The following runs, performed with LDA in CP2K, seek the pressure that brings the change in volume per atom of GaAlAs2 (R3m) to −1.893 %, with a tolerance of 0.090 %. Calculations are available only at the following settings: 0.5, 1, 1.5 and 2 GPa.

The initial setting is 1 GPa, and the corresponding result is −1.304 %. The result lies above the target. To establish the direction of the trend, a second run is performed at 2 GPa, with the result −2.524 %. The straight line defined by the last two runs meets the target at approximately 1.48 GPa. The next run is therefore made at 1.5 GPa, the nearest available setting, giving −1.924 %. This is close enough to the target of −1.893 % to satisfy the tolerance. The search therefore ends, having required three runs.